# Si2GeO6 (C222): finding the biaxial strain in the (100) plane that gives the wanted band gap

At what biaxial strain in the (100) plane does the band gap of Si2GeO6 (C222) come to 4.48 eV within 0.02 eV? I determined this with PBEsol calculations in Quantum ESPRESSO 7.5. The available runs cover -2, -1, 0, +1 and +2 % and nothing in between.

The run at 0 % comes out at 4.60 eV. The value is too high. With a single run I cannot tell the direction, so I make a second run at -1 %, which gives 4.65 eV.

A straight line through the last two runs reaches the target at about +2.4 %. The nearest setting available is +2 %, which gives 4.36 eV. From a straight line through the last two runs I expect the target near +0.8 %, so I go to +1 %, the closest available. The result is 4.49 eV. That is close enough, so no further runs were needed.